We seek the biaxial strain in the (001) plane at which Fe5Ni (Cmmm) has an in-plane stress of -3.3 GPa. A deviation of 0.6 GPa is accepted. The in-plane stress is calculated with EAM, using LAMMPS. Calculations are available only at the following settings: -1.5, -0.75, +0.75 and +1.5 %.

We begin at +0.75 %. The result is 2.8 GPa.
So far the result is too high. It is known that more stretching needs more tensile stress. The search therefore moves to -1.5 %. The value there is -6.0 GPa.
A straight line through the two latest results suggests about -0.81 %. Since -0.75 % is the nearest setting, we run there. It gives -2.9 GPa.
The result is close enough to -3.3 GPa. The search is complete after three runs.

For reference, the runs are listed below in the order in which they were made.

```
strain (%)  in-plane stress (GPa)
0.75                          2.8
-1.5                         -6.0
-0.75                        -2.9
```